**On the pressure required for a chosen minimum direct gap in SnO (Pmn2_1)**

The task is to determine the pressure that brings the minimum direct gap of SnO (Pmn2_1) to 2.026 eV ± 0.020 eV, by calculations with SCAN in GPAW 26.7.0. The structures used here are those obtained by relaxation with rVV10. Calculations are available only at 0, 1, 2 and 3 GPa.

A first calculation at 0 GPa yields 2.367 eV.

A value too high at the extreme setting leaves settings on one side only. Of these, 2 GPa comes next. Its result is 2.111 eV.

By a linear estimate from the two most recent runs, the target lies at about 2.7 GPa. At 3 GPa, the nearest available setting, the result is 2.022 eV.

With the target at 2.026 eV, the result falls within the tolerance. The search therefore stops.

Below, the same runs appear in tabular form, earliest first.

| pressure (GPa) | minimum direct gap (eV) |
|---|---|
| 0 | 2.367 |
| 2 | 2.111 |
| 3 | 2.022 |